### Finding a crystal with a wanted ionisation energy among films with (001) faces

The question here is which of 11 films with (001) faces has an ionisation energy of 6.0 eV, within 0.1 eV. The ionisation energy is calculated one candidate at a time with PBE in SIESTA. For the relaxation of the crystal structures, PBEsol was used, a different method from the one behind these values.

The band gap of each candidate is already known from earlier calculations and is listed in the table below.

| candidate | crystal structure | film | band gap (eV) |
|---|---|---|---|
| ZrGeO4(001) | I4_1/a | 5.3 Å | 3.600 |
| La2SO6(001) | C2/c | 4.0 Å | 4.784 |
| BaZrS3(001) | Pnma | 13.9 Å | 0.937 |
| Al2O3(001) | C2/m | 10.9 Å | 2.829 |
| Sc3Ga2N5(001) | C2/m | 19.7 Å | 1.092 |
| YNbO4(001) | P2/c | 5.3 Å | 4.086 |
| Sc2InN3(001) | – | 10 Å, Sc at the surface | 0.734 |
| ScN(001) | rock salt | 4.5 Å | 0.436 |
| KNa2SbS4(001) | I-42m | 7.8 Å | 2.441 |
| La2CdSnO6(001) | P2_1/c | 6.0 Å | 2.245 |
| TiO2(001) | I4_1/amd | 9.6 Å | 1.448 |

Previous results for films with (001) faces indicate that the ionisation energy is mostly higher where the band gap is larger. This relation guided the search. The first calculation is for La2CdSnO6(001) and gives 5.4 eV. The value is too low. The next choice is therefore Al2O3(001), which has a larger band gap of 2.829 eV, and its result is 6.6 eV. A linear estimate points to a band gap of about 2.537 eV. Among the remaining crystals, KNa2SbS4(001) is closest (2.441 eV). For it, 6.0 eV is found. This result is close enough to the target of 6.0 eV, so the search ends with this crystal after three runs.